Searching crystals that contain zinc for a target mean nearest-neighbour distance

Here I try to find, out of 11 crystals that contain zinc, one whose mean nearest-neighbour distance is 2.571 Å within 0.020 Å. Each candidate is calculated separately with MACE-MPA-0 in MACE. I already have the mean atomic mass for every candidate, as listed here.

```
candidate   structure  mean atomic mass (u)
MgZn3O4         P-43m                    36
Zn4Te2SeS        P4mm                    78
ZnSe         wurtzite                    72
ZrZn4Bi2P2     P4/mmm                    93
Zn5CuO6            Cm                    41
MgTi2ZnO6          Cm                    28
Zn3HgS4         P-43m                    66
CaZnCu4O6        Pmm2                    38
Zn4Te2SeS        Pmm2                    78
Zn3AsP           Pmm2                    60
Mg2ZnCuO4        Pmmm                    30
```

My choice was guided by earlier results for crystals that contain zinc. In these, a higher mean atomic mass mostly comes with a larger mean nearest-neighbour distance.

1. Starting with Zn5CuO6, I obtain a mean nearest-neighbour distance of 1.992 Å.
2. The last result falls short, so I turn to ZrZn4Bi2P2, whose mean atomic mass of 93 u is higher. This gives 2.572 Å.

The search ends with ZrZn4Bi2P2, which gives 2.572 Å, after two runs.